Matching a required Fermi velocity within a set of crystals of space group P3m1

One candidate at a time, PBEsol calculations in GPAW give the Fermi velocity of 8 crystals of space group P3m1, until one reaches 4.166 ×10⁵ m/s within 0.090 ×10⁵ m/s. A prior relaxation with PBE provided the crystal structures for these calculations.

The known mean atomic mass of the candidates is as follows.

| candidate | mean atomic mass (u) |
|---|---|
| HfMoCN | 75 |
| CdPdPtSb | 134 |
| TiWN2 | 65 |
| InCo2Cu | 74 |
| GeSn2Pb | 129 |
| CuSbSe2 | 86 |
| TaNbW | 153 |
| NiCuIr | 105 |

Earlier results for crystals of space group P3m1 show that those with a higher mean atomic mass mostly have a higher Fermi velocity. The search uses this to choose the next candidate.

1. For TaNbW, the first candidate, the result is 4.945 ×10⁵ m/s.
2. The result lies above the target. Next is CdPdPtSb, whose mean atomic mass of 134 u is lower, and the calculation gives 7.959 ×10⁵ m/s.
3. The result for CdPdPtSb moved away from the target, against the rule of thumb, so mean atomic mass is not all that counts. The search continues. To lower the result, the search moves to a lower mean atomic mass, choosing TiWN2 (65 u). Its result is 2.448 ×10⁵ m/s.
4. The last two results define a straight line that meets the target at a mean atomic mass of about 87 u. The nearest remaining candidate, CuSbSe2 at 86 u, yields 4.145 ×10⁵ m/s.

This crystal is the one that was looked for, and the search ends after four runs.